GaP (zinc blende): band gap against shear strain between [110] and [001]

Which shear strain between [110] and [001] brings the band gap of GaP (zinc blende) to 1.991 eV, within 0.010 eV? G0W0@PBE calculations in ABINIT give the answer. Relaxation of the structures was done earlier with PBEsol, not with the method used here. Calculations can be done at 0, +1.5, +3 and +4.5 % and at no other settings.

The search starts at 0 %, which gives 2.151 eV. Because the first run already sits at the end of the available range and its result is too high, the search continues on the one remaining side with +3 %, which yields 1.989 eV. With this result inside the tolerance, the search is complete.